Among 12 crystals that contain phosphorus, which one comes to a minimum direct gap of 0.964 eV, within 0.100 eV? To find out, HSE03 calculations are run in VASP, one crystal at a time. These values rest on structures relaxed earlier with PBEsol.

Below, the candidates are listed with their known mean atomic masses.

| candidate | structure | mean atomic mass (u) |
|---|---|---|
| Ga4As3P | P-43m | 66.8 |
| CdP2 | Pna2_1 | 58.1 |
| Al4GaP5 | R3m | 33.3 |
| VPO5 | P4/n | 23.1 |
| In3As2P | P3m1 | 87.5 |
| Y4MgP4O | P-43m | 52.0 |
| AlGaAsP | Pmm2 | 50.7 |
| AlIn2P3 | P3m1 | 58.3 |
| Al4InP5 | R3m | 37.8 |
| VPO5 | C2/m | 23.1 |
| Al7SbAs5P | R3m | 51.2 |
| AlInSbP | Pmm2 | 73.6 |

For crystals that contain phosphorus, earlier results suggest that mean atomic mass and minimum direct gap move in opposite directions: a higher mean atomic mass usually means a smaller minimum direct gap. This is how the candidates are chosen. The first candidate is In3As2P, with a minimum direct gap of 0.526 eV. Since the value lies below the target, we take AlInSbP, whose mean atomic mass is lower at 73.6 u. Its result is 0.769 eV. A linear estimate through the last two points gives a mean atomic mass of about 62.4 u. The remaining crystal closest to that is AlIn2P3, at 58.3 u. It comes out at 1.909 eV. The linear estimate from the last two results is a mean atomic mass of about 71.0 u. The closest remaining candidate is Ga4As3P (66.8 u). It gives 1.538 eV. Summary after four runs: the wanted crystal should have a mean atomic mass somewhere between 66.8 u and 73.6 u, going by the results and the rule behind the search. The untried candidates all lie outside this range, so the search ends here. The closest value obtained was 0.769 eV, for AlInSbP.